Using tblite with GFN1-xTB, we calculate the elastic constant C12 of 16 crystals that contain gallium one at a time, until one reaches 75.30 GPa within 2.00 GPa. The table below summarizes the mean nearest-neighbour distance of each candidate, taken from earlier calculations.

| candidate | mean nearest-neighbour distance (Å) |
|---|---|
| GaInP2 (P3m1) | 2.4554 |
| Al2GaAs3 (P3m1) | 2.4291 |
| Al3GaIn3P7 (R3m) | 2.4574 |
| Al2Ga6As7N (P3m1) | 2.3746 |
| TiGa3N4 (Pm-3m) | 2.1515 |
| Ga2In5As3P4 (R3m) | 2.5217 |
| AlGa5As6 (R3) | 2.4645 |
| MgGa4CdO8 (R3m) | 1.9679 |
| GaB3As2N2 (P3m1) | 1.8574 |
| AlGaIn2P4 (P-4m2) | 2.4466 |
| Ga2InAs3 (P3m1) | 2.4821 |
| Al2GaIn2P5 (R3m) | 2.4328 |
| AlGaInAs3 (P3m1) | 2.4755 |
| Al3GaP4 (P-43m) | 2.4065 |
| Ga2In3As4P (R3m) | 2.5136 |
| Ga3AsP2 (I-4m2) | 2.4519 |

Among crystals that contain gallium, a larger mean nearest-neighbour distance has mostly gone together with a lower elastic constant C12 in earlier results. This helps us decide which candidate to try next. Our starting candidate is TiGa3N4. Its elastic constant C12 turns out to be 64.62 GPa. Since the value is too low, the next candidate should have a smaller mean nearest-neighbour distance. We take MgGa4CdO8, with 1.9679 Å, which gives 76.00 GPa. With 76.00 GPa, MgGa4CdO8 meets the target of 75.30 GPa. In total, two runs were needed.